We look for the pressure that brings the change in volume per atom of VCo2MoSi2 (P-4m2) to −1.4 %, with a tolerance of 0.1 %. The calculations use PBE as implemented in VASP. The calculations are limited to a fixed set of settings, namely 1.5, 3, 4.5 and 6 GPa.

We start at 1.5 GPa, which gives −0.7 %. With the first run already at an end of the range and its value too high, there was just one direction left to go. Moving that way to 3 GPa gave −1.4 %. Since this lies within the tolerance, no further runs are needed.